Which of 9 crystals of four elements has a transverse speed of sound of 2.500 km/s, within 0.030 km/s? We calculate the transverse speed of sound for one candidate at a time, with Stillinger-Weber in LAMMPS 22 Jul 2025.

The mean atomic mass needs no new calculation. The table shows it for each candidate.

| candidate | structure | mean atomic mass (u) |
|---|---|---|
| ZnCd3Te3S | Amm2 | 102.18 |
| Zn5TeSe2S2 | I-4m2 | 67.66 |
| ZnCd3Te3Se | R3m | 108.05 |
| Cd8TeSe3S4 | P3m1 | 87.00 |
| ZnCd2HgS4 | Pc | 77.38 |
| Zn3HgTe2Se2 | Pmm2 | 101.23 |
| ZnHg3Se2S2 | Pm | 111.15 |
| Cd4HgTe4S | Imm2 | 119.27 |
| Cd4HgTe4Se | P1 | 123.96 |

Earlier results for crystals of four elements show that those with a higher mean atomic mass mostly have a lower transverse speed of sound. We use this to guide the choice.

1. The first candidate is Cd4HgTe4Se. Its transverse speed of sound comes out as 1.788 km/s.
2. This is too low. So we pick a crystal with a lower mean atomic mass: ZnCd2HgS4, with 77.38 u. It gives 2.433 km/s.
3. A straight line through the last two results puts the target at a mean atomic mass of about 72.54 u. Zn5TeSe2S2 comes nearest among those left, with 67.66 u. It gives 2.491 km/s.

This crystal meets the target. No further calculation is needed.